Task: among 12 crystals that contain caesium, find one whose minimum direct gap is 3.343 eV, within 0.200 eV. Candidates are computed one after another. We use G0W0@LDA in ABINIT. A separate relaxation with PBE gave the crystal structures.

The table below lists the known mean atomic mass of each candidate.

| candidate | structure | mean atomic mass (u) |
|---|---|---|
| CsMgF3 | cubic perovskite | 42.84 |
| CsPbBr3 | cubic perovskite | 115.96 |
| CsH | CsCl type | 66.96 |
| CsCl | CsCl type | 84.18 |
| CsPbI3 | cubic perovskite | 144.16 |
| Cs3BrCl2 | P-6m2 | 91.59 |
| CsTlIBr | P4/mmm | 136.02 |
| CsCl | rock salt | 84.18 |
| Cs2Te | antifluorite | 131.14 |
| CsBr | CsCl type | 106.41 |
| CsGeCl3 | R3m | 62.38 |
| CsAu3Se2 | P-3m1 | 146.96 |

For crystals that contain caesium, mean atomic masses and minimum direct gaps mostly move in opposite directions in earlier results. So a higher mean atomic mass points to a smaller minimum direct gap. The choice follows this rule. First candidate: CsMgF3, with a minimum direct gap of 10.413 eV. This is too high. So a crystal with a higher mean atomic mass comes next. That is CsPbI3, with a mean atomic mass of 144.16 u. It gives 2.241 eV. Draw a straight line through the last two points. It meets the target near a mean atomic mass of 130.50 u. Cs2Te is closest, at 131.14 u, and yields 3.414 eV. That is the crystal we wanted. The search took three runs.